To find which of 13 crystals that contain hafnium reaches a mean nearest-neighbour distance of 2.65 Å within 0.04 Å, the candidates are calculated one by one with PBEsol in GPAW. For all candidates, the known mean atomic mass is given in the following table.

```
candidate    structure  mean atomic mass (u)
HfSi3Ge2N8          Pm                    37
HfTi2Pb3S9        Cmmm                    79
HfSi5Ge6         P-4m2                    63
HfAl2PbO6          R32                    54
Hf4NiP          P4/mcc                   134
HfTiSiGe          Pmma                    82
HfSnPb2O6         P4mm                    81
HfMo3N4         P4/mmm                    65
HfSi2N4          I-42d                    42
Hf2SiGeO8         P2/m                    49
Cs4HfSnCl12       R-3m                    70
ZrHfAlCu         F-43m                    90
Hf2CoPt3Si4       C222                   111
```

Among crystals that contain hafnium, a higher mean atomic mass has mostly gone with a larger mean nearest-neighbour distance in earlier results, and the choice of candidates follows this.

The first candidate is Hf2SiGeO8, with a mean nearest-neighbour distance of 1.90 Å. The result is too low, so the next candidate should have a higher mean atomic mass: Hf2CoPt3Si4, at 111 u, which gives 2.43 Å. With the value too low, Hf4NiP follows, having a higher mean atomic mass of 134 u. It gives 2.67 Å. With this result inside the tolerance, the search among crystals ends after three runs.